The question is which of 8 crystals of space group Amm2 has a maximum zone-centre phonon frequency without LO shift of 333 cm⁻¹, within 10 cm⁻¹. The maximum zone-centre phonon frequency without LO shift is calculated with PET-OMAD-S+D3(BJ) in UPET, one candidate at a time. Here are the bulk moduli of the candidates, taken from calculations done before:

| candidate | bulk modulus (GPa) |
|---|---|
| MgZnCd2Se4 | 56.32 |
| Al4AsP3 | 83.17 |
| Al2B2AsP3 | 110.64 |
| Al4As3P | 77.06 |
| Sc2Al3InN6 | 236.80 |
| AlGa3BiAs3 | 61.15 |
| Sc2Al3GaN6 | 235.33 |
| AlGa3SbAs3 | 64.52 |

A rule of thumb from earlier work on crystals of space group Amm2: where the bulk modulus is higher, the maximum zone-centre phonon frequency without LO shift is mostly higher. This guides the choice here.

The first candidate is Al2B2AsP3, and its maximum zone-centre phonon frequency without LO shift comes out at 662 cm⁻¹.

To bring the value down, the next candidate needs a lower bulk modulus. That is MgZnCd2Se4, with 56.32 GPa, which gives 308 cm⁻¹.

A straight line through the last two results puts the target at a bulk modulus of about 60.16 GPa. Of the remaining candidates, AlGa3BiAs3 comes nearest (61.15 GPa), and it gives 331 cm⁻¹.

So this crystal is the one, found after three runs.